**Adjusting the pressure to set the change in volume per atom of BN (zinc blende)**

At which pressure does the change in volume per atom of BN (zinc blende) reach -0.9 %, within 0.1 %? Calculations with r2SCAN in GPAW 26.7.0 answer this. Only a discrete set of settings can be examined here, namely 4, 8, 12 and 16 GPa.

A first calculation at 8 GPa yields -1.9 %.

That lies below the target, but from one point we cannot yet tell the direction. A second run at 16 GPa gives -3.7 %.

By a linear estimate from the two latest runs the target lies at about 3.6 GPa, so the next run is made at 4 GPa, the nearest setting available. It gives -1.0 %.

The target of -0.9 % is thus met within the tolerance, and the search ends.